Which of 14 crystals of space group Cm that contain selenium has a volume per atom of 19.9 Å³, within 0.5 Å³, was determined by calculating the volume per atom of the candidates one by one with PBE in VASP 6.6.1. The candidates are listed below together with their known mean atomic mass.

| candidate | mean atomic mass (u) |
|---|---|
| Cd4Se3S | 90 |
| Zn5Se2S3 | 58 |
| Zn2BeSe3 | 63 |
| Sn15Se17 | 98 |
| Te3Se | 115 |
| ZnBe3Se4 | 51 |
| Ga2SnSe | 84 |
| Be4Se3 | 39 |
| PbSe | 143 |
| Zn2Be3Se5 | 55 |
| Bi6Te8Se | 157 |
| Zn3Se2S | 64 |
| Sn4SeS3 | 81 |
| In5Bi7Te5Se7 | 134 |

For crystals of space group Cm that contain selenium, earlier results indicate that the volume per atom is mostly larger when the mean atomic mass is higher. This relation was applied in selecting the candidates.

A value of 28.3 Å³ was obtained for the first candidate, Sn15Se17.

As the value was too high, ZnBe3Se4 was taken next because of its lower mean atomic mass of 51 u. A value of 18.9 Å³ was obtained.

Fitting a straight line to the last two results pointed to a mean atomic mass of about 56 u. Next was Zn2Be3Se5, with 55 u, the nearest available. Result: 19.8 Å³.

With this value, the crystal sought was found, and no further candidates were examined.